My question here is simple: what strain along [010] under uniaxial stress brings the mean nearest-neighbour distance of ZrTiSiGe (Pm) to 2.594 Å, give or take 0.001 Å? To find out, I ran SevenNet-l3i5 calculations in SevenNet 0.13.0. I could only run the calculations at -1.6, -0.8, 0, +0.8 and +1.6 %, so the answer has to come from those settings.

My first run, at +1.6 %, gives 2.598 Å. So far the value was too high. It is well established that stretching a crystal usually moves its atoms apart, so the next setting to try was 0 %, and it gave 2.589 Å.

Drawing a straight line through the last two results, I expect the target near +0.89 %. I ran the closest available setting, +0.8 %, and got 2.594 Å. This is within the tolerance, so the search is over.